Which of the crystals of space group C2/m has the density we want

We're looking through 16 crystals of space group C2/m for a density of 4.5 g/cm³, with a tolerance of 0.2 g/cm³. The density of each candidate is calculated with MACE-MPA-0+D3(BJ) in MACE as we go. Here is the mean atomic mass of each candidate, which is already known:

```
candidate    mean atomic mass (u)
RbK5Cl6                      41.1
Bi2Sb2Te3S3                 114.0
Sr2MgB2O6                    28.8
CaMg2Hg3O6                   65.5
AlGaS3                       38.6
SiGeSn                       73.1
InCuBr4                      83.0
Hf2TiS6                      66.4
AsS2                         46.3
MgZn6O7                      37.8
K3GaO3                       33.6
PS2                          31.7
Hf2In2O7                     63.5
Ba2LaTaO6                    69.1
YCl3                         48.8
Rb3GaO3                      53.4
```

We can lean on earlier results here. For crystals of space group C2/m, a higher mean atomic mass mostly comes with a higher density.

The search opens with Hf2TiS6, with a density of 5.3 g/cm³.

The value is too high. A crystal with a lower mean atomic mass is taken next, Rb3GaO3 (53.4 u), and gives 4.4 g/cm³.

So this is the crystal we were looking for.